**Finding a target bulk modulus among crystals that contain calcium**

The question here was which of the 9 crystals that contain calcium reaches a bulk modulus of 161.4 GPa to within 4.0 GPa. I used PBEsol in VASP 6.6.1 and calculated the candidates one after the other.

From earlier calculations, I already knew the formation energy of each candidate. These values are listed here:

```
candidate,structure,formation energy (eV/atom)
Ca2AsH,P4/mmm,-0.9181
CaO,rock salt,-3.0893
BaCaZr2O6,Pmm2,-3.3410
Sr5CaBi2N2,I4/mmm,-0.9745
CaRh2P2,I4/mmm,-1.0372
CaSi2,P4_132,-0.3758
Ca2MgSO6,Fm-3m,-2.3274
CaCd3,Cu3Au type,-0.2256
Ca6SiSnO2,Fm-3m,-1.6253
```

Since earlier results for crystals that contain calcium show that a higher formation energy mostly means a lower bulk modulus, I used the formation energy to decide where to look next.

My first calculation was for CaRh2P2, with a result of 151.0 GPa.

To bring the result up, I went to Ca2MgSO6, which has a lower formation energy (−2.3274 eV/atom). Its result was 160.9 GPa.

This crystal matches the target of 161.4 GPa within the tolerance, which ended my search.